## Adjusting strain along [110] under uniaxial stress to reach a chosen transverse strain in RbF (rock salt)

Task: find the strain along [110] under uniaxial stress at which the transverse strain of RbF (rock salt) reached -0.7 %, within 0.1 %. Calculations were run with PET-OMat-S+D3(BJ) in UPET. The runs were limited to -2, -1, +1 and +2 %. No other settings were possible.

Run 1 was made at -2 % and gave 0.6 %.

Result too high. Because a crystal that is stretched in one direction usually shrinks across it, the search moved to -1 %, which returned 0.3 %.

The last two results, joined by a straight line, put the target near +2.3 %. The next run was at +2 %, the closest available, and gave -0.6 %.

This result was close enough to the target of -0.7 %, within the tolerance, and the search was finished.